The target is a Debye temperature of 517.62 K, within 10.00 K, among 12 crystals that contain antimony. Calculations with MACE-MPA-0 in MACE 0.3.16 were done for one candidate at a time.

Below is a table of the candidates with their mean atomic mass, which is already known.

| candidate | structure | mean atomic mass (u) |
|---|---|---|
| Li4VSbO6 | C2 | 24.70 |
| Cd2Sb2O7 | Fd-3m | 52.76 |
| B5Sb2AsP2 | R3m | 43.44 |
| Al3InSb3As | R3m | 79.50 |
| Mg3Sb2P4 | P-43m | 48.93 |
| GaInSb2 | C222 | 107.02 |
| Gd4BiSbO4 | P4/mmm | 102.37 |
| Y2Pt2SbAs | R3m | 127.44 |
| ZnCdSn2Sb4 | Ama2 | 112.78 |
| In2Ni2SnSb | P-4m2 | 97.92 |
| Al4SbPN2 | Pm | 36.08 |
| Al8Sb4As3P | C2 | 59.91 |

Among crystals that contain antimony, previous results show that the Debye temperature is mostly lower where the mean atomic mass is higher, so the choice was guided by the mean atomic mass. First, Gd4BiSbO4 was calculated, and the result is 242.44 K. As this is too low, a crystal with a lower mean atomic mass was needed, and Li4VSbO6, at 24.70 u, gives 524.47 K. This is close enough to 517.62 K to meet the tolerance, so this crystal is the one that was wanted.